## Finding the biaxial strain in the (001) plane that gives FeNiPdPt (Cmmm) the wanted volume per atom

Using PBE in VASP 6.6.1, I search for the biaxial strain in the (001) plane at which the volume per atom of FeNiPdPt (Cmmm) equals 13.935 Å³, within 0.020 Å³. The settings at which I am able to carry out runs are -0.75, 0, +0.75 and +1.5 %.

I begin at 0 %, which gives 13.690 Å³. My result is too low at this point. Since stretching a crystal usually gives it more volume, the next setting should be +1.5 %. It gives 13.949 Å³. This is within the tolerance, so the search ends here. If I interpolate between the runs, the value of exactly 13.935 Å³ lies at about +1.419 %.